This section seeks the strain along [100] under uniaxial stress at which In2SeS (Pm) attains a minimum direct gap of 0.82 eV, to within 0.01 eV, using revTPSS as implemented in VASP. The calculations start from crystal structures that had already been relaxed with PBE+D3(BJ). Calculations are available only at -3, -2, -1 and 0 %, so the answer can be given only in terms of these settings.

At -1 %, the initial run produces 0.72 eV.

This is too low, and a single run does not show in which direction the setting should move, so a second run is made at -3 %, giving 0.82 eV.

With this value inside the tolerance, the search is complete, having taken two runs in total.